We looked among 14 crystals of space group C2 that contain oxygen for one whose band gap came to 6.18 eV, within 0.20 eV, calculating one candidate after another with HSEsol in VASP 6.6.1. The structures used here had first been relaxed with PBEsol. The mean atomic mass was already known for every candidate, as the table below lists.

```
candidate      mean atomic mass (u)
ScIn3Si4O14                   32.99
HfTiO4                        48.39
Al3As2PO12                    25.21
NaLiMn3O6                     26.43
WGe3O8                        44.14
WSi3O8                        33.01
CsLiMn3O6                     36.42
Si2SnO6                       30.10
V2ZnCdO7                      35.61
TiSi2O6                       22.23
SiGeSn2O8                     38.84
ScInSi2O7                     29.81
TiGe2O6                       32.12
Sc2GaInSi4O14                 27.76
```

The choice of candidates drew on a pattern seen earlier in crystals of space group C2 that contain oxygen: where the mean atomic mass was higher, the band gap was mostly smaller.

1. The first candidate was ScInSi2O7, with a band gap of 5.36 eV.
2. Since the value was below the target, Al3As2PO12 was tried next, with a lower mean atomic mass of 25.21 u. The result was 5.99 eV.

This was the crystal in question, since its value lay within the tolerance of the target.